Which of the crystals that contain tin has the wanted density of states near the Fermi level

Among 15 crystals that contain tin, we look for one with a density of states near the Fermi level of 0.469 states/eV per atom, within 0.020 states/eV per atom. The density of states near the Fermi level is calculated for one candidate at a time with PBE+D3(BJ) in CP2K 2026.2.

Here is the mean nearest-neighbour distance for each candidate, as found in earlier calculations.

```
candidate   structure  mean nearest-neighbour distance (Å)
SnC         rock salt                               2.4134
GeSn              R3m                               2.6397
Li5AlAgSn         R3m                               2.7069
SrSnTe3      P6_3/mmc                               3.1736
AuSn        NiAs type                               2.8394
CaSn             Cmcm                               3.0780
Si3GeSnC3        P3m1                               1.9556
SnP              I4mm                               2.6301
Ag2AuSn3         Cmmm                               3.0657
SnPbSeO2         I4mm                               2.4233
InSn        NiAs type                               3.0878
CuAgAu2Sn2       Immm                               2.7404
SnP             P-3m1                               2.4294
AlCu5AgSn         R3m                               2.4916
GeSn4C3          Amm2                               2.2759
```

The choice of candidates is guided by what earlier results show for crystals that contain tin: a larger mean nearest-neighbour distance usually comes with a higher density of states near the Fermi level. The first candidate is AlCu5AgSn, whose density of states near the Fermi level comes out at 0.252 states/eV per atom. The last result lies below the target, which calls for a larger mean nearest-neighbour distance. The candidate AuSn, at 2.8394 Å, yields 0.323 states/eV per atom. Since the value falls short, the search moves to SrSnTe3, whose mean nearest-neighbour distance of 3.1736 Å is larger. It gives 0.714 states/eV per atom. Following a straight line through the latest pair of results gives a mean nearest-neighbour distance of about 2.9642 Å. At 3.0657 Å, Ag2AuSn3 is the closest candidate left, and it gives 0.387 states/eV per atom. A linear estimate from the two latest results suggests a mean nearest-neighbour distance of roughly 3.0928 Å. Among those not yet tried, InSn is nearest, with 3.0878 Å. Its result is 0.511 states/eV per atom. The result is above the target. Turning to a crystal with a smaller mean nearest-neighbour distance, we pick CaSn (3.0780 Å) and get 0.471 states/eV per atom. The target of 0.469 states/eV per atom has now been reached closely enough, and this crystal ends the search after six runs.